Target for this series: a mean nearest-neighbour distance of 2.4644 Å for CdS (wurtzite), within 0.0030 Å, by adjusting the pressure. Calculations are done with LDA in GPAW 26.7.0. Calculations could be carried out only at the following settings: 0, 1.5, 3, 4.5 and 6 GPa.

The first run, at 0 GPa, gave 2.4879 Å. The present result is too high, and because pressure usually brings the atoms closer together, the appropriate side of the range is clear. The next run, at 3 GPa, returned 2.4555 Å. According to a linear estimate based on the last two runs, the target lies at about 2.2 GPa. The nearest possible setting is 1.5 GPa, and it gave 2.4710 Å. No available setting gives a result within the tolerance. The two settings on either side of the target of 2.4644 Å are 1.5 GPa and 3 GPa, and the closer of them is 1.5 GPa, which gave 2.4710 Å. Linear interpolation between their results indicates a setting of about 2.1 GPa.

The following table lists the runs in the order of their execution.

| pressure (GPa) | mean nearest-neighbour distance (Å) |
|---|---|
| 0 | 2.4879 |
| 3 | 2.4555 |
| 1.5 | 2.4710 |